## The maximum zone-centre phonon frequency without LO shift of crystals of space group P6/mmm and the choice of one crystal to match a target

Using r2SCAN in VASP, we calculated the maximum zone-centre phonon frequency without LO shift of one candidate at a time, looking among 11 crystals of space group P6/mmm for a value of 170.19 cm⁻¹ within 30.00 cm⁻¹. The table below listed the candidates with their mean atomic mass, which was known before the search began.

| candidate | mean atomic mass (u) |
|---|---|
| LaHg2 | 180 |
| YB2 | 37 |
| Ti | 48 |
| KAs4IO6 | 47 |
| ZrB2 | 38 |
| Nb | 93 |
| LaCu2 | 89 |
| LaAu2 | 178 |
| VB2 | 24 |
| TiB2 | 23 |
| HfB2 | 67 |

Among crystals of space group P6/mmm, earlier results showed that the maximum zone-centre phonon frequency without LO shift was mostly lower where the mean atomic mass was higher. The search followed this trend.

Starting with ZrB2, we found a maximum zone-centre phonon frequency without LO shift of 771.88 cm⁻¹. Since the last result was too high, a candidate with a higher mean atomic mass was taken. For LaAu2 (178 u), 132.61 cm⁻¹ was obtained. Since the value was below the target, the search moved to a lower mean atomic mass with Nb, at 93 u, which gave 198.94 cm⁻¹. With the value inside the tolerance around the target of 170.19 cm⁻¹, this crystal was the answer, found after three runs.